The in-plane stress of Nb3Si (Pm-3n) should reach -3.4 GPa, within 0.7 GPa. The biaxial strain in the (111) plane needed for this is found by r2SCAN calculations in VASP 6.6.1. The available settings are limited to -2.4, -1.2, +1.2 and +2.4 %.

At +1.2 %, the first run yields 3.1 GPa. The current value is too high, and more stretching needs more tensile stress. The search therefore moves to -1.2 %, which yields -3.7 GPa. This is within tolerance of the target, -3.4 GPa, and the search ends after two runs. Interpolation between the runs places exactly -3.4 GPa at about -1.09 %.